Search over strain along [001] under uniaxial stress for the target volume per atom of CoIrSiGe (P2_1)

For CoIrSiGe (P2_1), the strain along [001] under uniaxial stress is varied until the volume per atom equals 12.96 Å³ within 0.01 Å³. Each run is an r2SCAN calculation in the unnamed code. The set of permitted settings is -2, -1, 0, +1 and +2 %. Runs outside this set are not possible.

At 0 %, the first result is 12.89 Å³. Status: too low. Because stretching a crystal usually gives it more volume, the search moves to +2 %, which yields 12.96 Å³. This satisfies the tolerance, so no further runs are needed. Total: two runs.